This brief searches 8 crystals with the Heusler structure that contain tin for one whose Fermi velocity is 6.48 ×10⁵ m/s, to within 0.30 ×10⁵ m/s. Each candidate is calculated in turn with SCAN, using VASP. The table below lists the mean atomic mass of each candidate, which is already known.

| candidate | mean atomic mass (u) |
|---|---|
| Ag2AuSn | 132.85 |
| ScNi2Sn | 70.26 |
| LiAg2Sn | 85.35 |
| LiNi2Sn | 60.76 |
| MgNi2Sn | 65.10 |
| Ni2AgSn | 85.99 |
| Ni2RuSn | 84.29 |
| ZrNi2Sn | 81.83 |

Earlier results for crystals with the Heusler structure that contain tin show that those with a higher mean atomic mass mostly have a higher Fermi velocity. This guides the choice of candidates. Calculating Ni2RuSn first gives a Fermi velocity of 1.72 ×10⁵ m/s. The result lies below the target. The next candidate therefore has a higher mean atomic mass: Ag2AuSn, at 132.85 u, which gives 11.94 ×10⁵ m/s. Too high. A lower mean atomic mass should help, so Ni2AgSn (85.99 u) comes next and yields 6.60 ×10⁵ m/s. That matches the target of 6.48 ×10⁵ m/s, so this is the crystal that was sought.